Selecting one of the aluminium-doped crystals by maximum gap near the Fermi level

I looked among 12 aluminium-doped crystals for a maximum gap near the Fermi level of 0.699 eV, within 0.090 eV. The maximum gap near the Fermi level was calculated for one candidate after another, with PBEsol in the unnamed code. The following table shows, for every candidate, the distance to the site's neighbours known from earlier calculations.

| candidate | crystal structure | defect | mean distance to neighbours (Å) |
|---|---|---|---|
| ZrHfTi2O8 | Cm | Al-doped, cell of 36 atoms | 1.920 |
| Be3P2 | Ia-3 | Al-doped, cell of 40 atoms | 2.332 |
| ZnCu2SiSe4 | I-4 | Al-doped, cell of 32 atoms | 2.427 |
| CuBC4N4 | P-43m | Al-doped, cell of 40 atoms | 1.834 |
| MgZn2CdS4 | P3m1 | Al-doped, cell of 32 atoms | 2.290 |
| SiGe5N8 | Pm | Al-doped, cell of 28 atoms | 1.857 |
| GaAgSe2 | I-42d | Al-doped, cell of 40 atoms | 2.406 |
| Mg3ZnO4 | Cmmm | Al-doped, cell of 48 atoms | 1.982 |
| BeCdGe2As4 | I-4 | Al-doped, cell of 40 atoms | 2.467 |
| MgInAg2F7 | Imma | Al-doped, cell of 44 atoms | 1.823 |
| Si5SnC6 | Cm | Al-doped, cell of 48 atoms | 1.974 |
| Cd2HgS3 | Imm2 | Al-doped, −0.75% biaxial strain in the (001) plane, cell of 30 atoms | 2.290 |

For aluminium-doped crystals, earlier results indicate that a larger distance to the site's neighbours mostly goes with a smaller value of maximum gap near the Fermi level, and I chose the candidates with this in mind. My first calculation was for Al-doped SiGe5N8. The result is 2.481 eV. The result lies above the target, so the next candidate was Al-doped MgZn2CdS4, with a larger distance to the site's neighbours of 2.290 Å. Its result is 1.928 eV. Since the result is too high, the next candidate has a larger distance to the site's neighbours. I chose Al-doped BeCdGe2As4 (2.467 Å), which gives 0.321 eV. The linear estimate from the last two results is a distance to the site's neighbours of about 2.425 Å. Among the remaining crystals, Al-doped ZnCu2SiSe4 with 2.427 Å is nearest, and its result is 0.495 eV. A straight line through the last two results puts the target at a distance to the site's neighbours of about 2.380 Å. Of the remaining candidates, Al-doped GaAgSe2 comes closest (2.406 Å), and it gives 0.309 eV. The result for Al-doped GaAgSe2 moved away from the target, against the rule of thumb, so the distance to the site's neighbours is not all that counts. I continue the search. Since the result is too low, the next candidate has a smaller distance to the site's neighbours. I chose Al-doped Be3P2 (2.332 Å), which gives 0.665 eV. I therefore take this crystal as the answer to the search, after six runs in total.